At which strain along [100] under uniaxial stress does the transverse strain of Al3Ga3Sb2As3P (Cm) reach -0.7 %, within 0.1 %? Runs with r2SCAN in VASP answer this. The available settings are -3, -1.5, +1.5 and +3 %. No other setting can be run.

A first run at -1.5 % yields 0.4 %. It is known that a crystal that is stretched in one direction usually shrinks across it. Because the current value is too high, the next run used +1.5 % and obtained -0.3 %. A linear estimate puts the target at roughly +3.2 %, so the next run is at +3 %, the closest setting. It gives -0.7 %. Since the result is within the tolerance, the search ends.

The following table gathers these runs in the order in which they were made.

| strain (%) | transverse strain (%) |
|---|---|
| -1.5 | 0.4 |
| 1.5 | -0.3 |
| 3 | -0.7 |